Calculations with PBEsol (VASP 6.6.1) were run on one candidate after the other to find which of 11 films that contain gallium has an electron affinity of 4.15 eV, with a tolerance of 0.04 eV. From earlier calculations, the band gap is already known for every candidate. These values are collected below.

```
candidate         crystal structure                     film  band gap (eV)
Ga5As3P2(110)                     –   10 Å, P at the surface           0.72
Al2GaP2N(100)                  Imm2                    7.2 Å           0.65
Ga4InP5(010)                     Cm                    3.9 Å           1.76
GaInSb2(11-20)                  R3m                    6.7 Å           0.00
AlGaCu2O4(001)                 Pnnm                    7.3 Å           1.03
GaN(110)                          –  11 Å, Ga at the surface           1.55
GaAlN2(100)                   P-4m2                   14.1 Å           2.07
Li3AlGa2O6(010)                C2/m                    4.3 Å           2.07
GaAgTeSe(11-20)                P3m1                    7.7 Å           1.04
Ga4Se5S(010)                      –   12 Å, S at the surface           1.28
Al2Ga3P4N(11-20)                R3m                    7.5 Å           1.46
```

Earlier results for films that contain gallium show that those with a larger band gap mostly have a smaller electron affinity. This trend guided the choice of candidates. The search opens with GaInSb2(11-20), whose electron affinity comes out at 4.60 eV. As the value is above the target, Al2GaP2N(100) is chosen next for its larger band gap of 0.65 eV, and it gives 4.58 eV. The value lies above the target. The search therefore moves to Ga4Se5S(010), whose band gap of 1.28 eV is larger, and obtains 4.18 eV. The search thus ends with this crystal, which meets the target within the tolerance.